### Determination of the biaxial strain in the (001) plane that yields a prescribed mean nearest-neighbour distance in AlNiCu2 (P2/m)

For AlNiCu2 (P2/m), the biaxial strain in the (001) plane giving a mean nearest-neighbour distance of 2.482 Å within 0.003 Å is searched for, using PET-OMat-S as implemented in UPET. The settings considered here are restricted to -1, -0.5, 0, +0.5 and +1 %.

The search is begun at +0.5 %, where 2.515 Å is found. It is known that stretching a crystal usually moves its atoms apart. With the current value too high, the calculation was therefore repeated at 0 %, which yielded 2.502 Å.

A linear estimate from the last two runs places the target near -0.77 %. The closest setting available is -1 %, and it yields 2.477 Å. The results at -1 % and 0 % enclose the target. A run at -0.5 %, between the two, gives 2.490 Å. The target of 2.482 Å lies between the results for the neighbouring settings -1 % and -0.5 %, but neither result falls within the tolerance. The closest is -1 %, with 2.477 Å. Linear interpolation between the two results places the target at about -0.81 %.